The task is to find, among 11 crystals that contain gallium, a crystal with a shear modulus of 86.37 GPa, give or take 2.00 GPa. We compute the candidates one by one with MACE-MPA-0 in MACE.

The table lists the volume per atom of each candidate from earlier calculations.

| candidate | volume per atom (Å³) |
|---|---|
| ScAlGa3InN6 (Cm) | 12.7 |
| Ga2SiO5 (Pnma) | 11.7 |
| MgGa2O4 (R3m) | 10.6 |
| Al2Ga2PN3 (Cm) | 13.5 |
| Ga3InSbAs2P (Pmm2) | 25.8 |
| ScGa4In3O12 (C2/m) | 11.8 |
| GaIn4As2P3 (R3m) | 26.8 |
| CrGaO3 (R3c) | 10.2 |
| Zn2Al2GaInO8 (Pm) | 11.1 |
| Mn4AlGaC2 (P-6m2) | 10.9 |
| Sc3Ga2InN6 (C2/m) | 11.3 |

We use a trend from earlier results for crystals that contain gallium: where the volume per atom is larger, the shear modulus is mostly lower.

For ScGa4In3O12, the first candidate, the shear modulus is 70.68 GPa.

This is too low, so we pick a crystal with a smaller volume per atom: CrGaO3, at 10.2 Å³. It gives 86.14 GPa.

This crystal fits, and the search is done after two runs.